**A screen of crystals of four elements by mean nearest-neighbour distance**

To find which of 12 crystals of four elements reached a mean nearest-neighbour distance of 2.440 Å, within 0.040 Å, candidates were calculated singly with PBE in VASP 6.6.1.

The table gives the mean atomic mass of each candidate, known in advance.

<table>
<tr><th>candidate</th><th>mean atomic mass (u)</th></tr>
<tr><td>AlIn4Sb2As3 (C2)</td><td>95</td></tr>
<tr><td>LiPbBO4 (I-4)</td><td>41</td></tr>
<tr><td>LaY2AlO6 (Cm)</td><td>44</td></tr>
<tr><td>LiFePO4 (Fdd2)</td><td>23</td></tr>
<tr><td>TiWCN (R3m)</td><td>64</td></tr>
<tr><td>LuFeBiO (P4/nmm)</td><td>114</td></tr>
<tr><td>AlAgPtIr (P4mm)</td><td>131</td></tr>
<tr><td>Y3Al2InN6 (P3m1)</td><td>43</td></tr>
<tr><td>Hg4TeSeS2 (R3m)</td><td>134</td></tr>
<tr><td>Sr2Pd3PtAs4 (Cm)</td><td>99</td></tr>
<tr><td>HfVGe2O8 (C222)</td><td>42</td></tr>
<tr><td>AlInAg2Te4 (I-4)</td><td>108</td></tr>
</table>

Among crystals of four elements, a higher mean atomic mass had mostly gone together with a larger mean nearest-neighbour distance in earlier results. The search made use of this.

The first candidate was LiPbBO4, with a mean nearest-neighbour distance of 1.646 Å.

The result fell short, so a crystal with a higher mean atomic mass came next. LuFeBiO, at 114 u, gave 2.444 Å.

This crystal met the target, and the search ended there.